Among 11 films that contain carbon, I searched for one with a surface energy of 1.182 J/m², to within 0.040 J/m², calculating candidates one by one with r2SCAN in GPAW. The mean nearest-neighbour distance of each candidate is known from earlier calculations:

| candidate | crystal structure | film | mean nearest-neighbour distance (Å) |
|---|---|---|---|
| CaC2(001) | I4/mmm | 12.7 Å | 1.6870 |
| LiC(100) | Immm | 10.9 Å | 1.7189 |
| MgC2(001) | I4/mmm | 11.2 Å | 1.5677 |
| SrC2(110) | I4/mmm | 5.8 Å | 1.7628 |
| SiGe2C(11-20) | P3m1 | 7.1 Å | 2.0509 |
| Si3C(11-20) | P3m1 | 5.1 Å | 1.9652 |
| Si2GeC(110) | I-42d | 5.3 Å | 1.9753 |
| HfC(0001) | P6_3/mmc | 7.0 Å | 2.2196 |
| HfSiC2(11-20) | P3m1 | 8.4 Å | 1.9132 |
| YC2(001) | I4/mmm | 15.4 Å | 1.6634 |
| GeC5(11-20) | P3m1 | 5.5 Å | 1.4867 |

In earlier results for films that contain carbon, the mean nearest-neighbour distance and the surface energy mostly rise together, with a larger mean nearest-neighbour distance usually meaning a higher surface energy. This guides my choice.

My first calculation is for MgC2(001). The result is 1.070 J/m². To bring the value up I go to a larger mean nearest-neighbour distance: YC2(001) at 1.6634 Å gives 1.163 J/m². I stopped here, since this crystal fits the target of 1.182 J/m².